The band gap of 10 crystals that contain lutetium is to be calculated with PBE in FLEUR MaX-R8.1, one candidate at a time, until one meets 4.8 eV within 0.2 eV. The calculations start from structures that had already been relaxed with LDA.

The table below gives the known mean atomic mass of each candidate.

| candidate | structure | mean atomic mass (u) |
|---|---|---|
| LuGaO3 | R3c | 58.5 |
| LaLuN2 | P4/mmm | 85.5 |
| LuYN2 | P4/mmm | 73.0 |
| Lu2AlGaO6 | C2/m | 54.3 |
| LuY | WC type | 131.9 |
| LuYO3 | P3m1 | 62.4 |
| LaLuScAlO6 | R3 | 48.2 |
| Li2LuCl5 | I4/m | 45.8 |
| La2LuAlO6 | R-3 | 57.6 |
| LuZn3As2P | P-6m2 | 78.8 |

For crystals that contain lutetium, earlier results indicate that the band gap is mostly smaller where the mean atomic mass is higher, and the search made use of this. The first candidate is LuYO3, whose band gap comes out as 4.3 eV. The value falls short of the target, so the next candidate has a lower mean atomic mass. This is La2LuAlO6, with 57.6 u, and it gives 4.2 eV. With La2LuAlO6, the result moves away from the target despite the rule of thumb, so the mean atomic mass is not the only factor. The search goes on. Since the result lies below the target, we turn to a crystal with a lower mean atomic mass, namely LaLuScAlO6 (48.2 u), which yields 4.7 eV. Its value matches the target of 4.8 eV within the tolerance, so this crystal is the one the search was looking for.